### Biaxial strain in the (0001) plane needed for a given band gap in GaIn3Te2S2 (P3m1)

Which biaxial strain in the (0001) plane gives GaIn3Te2S2 (P3m1) a band gap of 0.31 eV, within 0.01 eV? Runs with PBE+D3(BJ) in VASP 6.6.1 settle it. Runs are possible only at the following settings: -0.75, 0, +0.75 and +1.5 %.

Starting at −0.75 % gives 0.39 eV.

Starting at the extreme setting left a value that is too high. Every remaining setting lies on one side. The next run uses 0 % and gives 0.38 eV.

Right direction, too short a step. The next run goes on to +0.75 % and gives 0.31 eV.

That result is close enough to 0.31 eV. The search stops after three runs.